## Crystals of the Cu3Au type: screening by elastic constant C44

10 crystals of the Cu3Au type. Looking for an elastic constant C44 of 31.0 GPa (within 1.0 GPa). One calculation per candidate, rev-vdW-DF2 in CP2K. Earlier calculations give the mean nearest-neighbour distance of each candidate. They are listed below.

| candidate | mean nearest-neighbour distance (Å) |
|---|---|
| Pd3Sn | 2.8642 |
| LuGa3 | 2.9601 |
| Pd3Pb | 2.9089 |
| LaIn3 | 3.3817 |
| LuIn3 | 3.2382 |
| GaIr3 | 2.7326 |
| Ag3Pt | 2.8843 |
| Al3Rh | 2.7371 |
| LuAl3 | 2.9503 |
| LaSn3 | 3.4479 |

For crystals of the Cu3Au type, a larger mean nearest-neighbour distance mostly goes with a lower elastic constant C44. That is from earlier results. We use it to pick the next candidate. Run 1 is GaIr3. Its elastic constant C44 comes out at 133.7 GPa. Too high. Next comes LaSn3, whose mean nearest-neighbour distance is larger at 3.4479 Å. Its result is 31.4 GPa. This is the one. We stop here.